This section determines, by rev-vdW-DF2 calculations in CP2K, the biaxial strain in the (0001) plane that brings the strain normal to the plane of HfNb2VC4 (R3m) to -0.3 % with a tolerance of 0.1 %. Only the settings -1, -0.5, +0.5 and +1 % are available for these runs.

At +1 %, the starting point, the result is -0.7 %.

It is known that a crystal that is stretched in a plane usually gets thinner across it. With the present value too low, the search therefore moves to -0.5 %, which returns 0.3 %.

Fitting a straight line to the last two results puts the target at roughly +0.40 %. The closest setting that can be used is +0.5 %, and it gives -0.3 %.

The result is within tolerance, which concludes the search.